# Target mean nearest-neighbour distance for ZnAu (CsCl type): search over pressure

Task: find the pressure at which the mean nearest-neighbour distance of ZnAu (CsCl type) reaches 2.640 Å, within 0.008 Å. Each run calculates the mean nearest-neighbour distance with PBEsol in the unnamed code. Only the settings 0, 5, 10 and 20 GPa are available for runs.

The first run, at 0 GPa, gives 2.709 Å. It is known that pressure usually brings the atoms closer together. As the value so far is too high, 10 GPa is chosen next and yields 2.656 Å. The direction was right but the step too short. Going further, to 20 GPa, gives 2.616 Å. Neither of the neighbouring settings 10 GPa and 20 GPa gives a result within the tolerance, although 2.640 Å lies between their results. The nearer result is that of 10 GPa, 2.656 Å. The target would be reached at about 14.0 GPa on a straight line between them.

All runs from the steps above are collected here in the order of execution.

| pressure (GPa) | mean nearest-neighbour distance (Å) |
|---|---|
| 0 | 2.709 |
| 10 | 2.656 |
| 20 | 2.616 |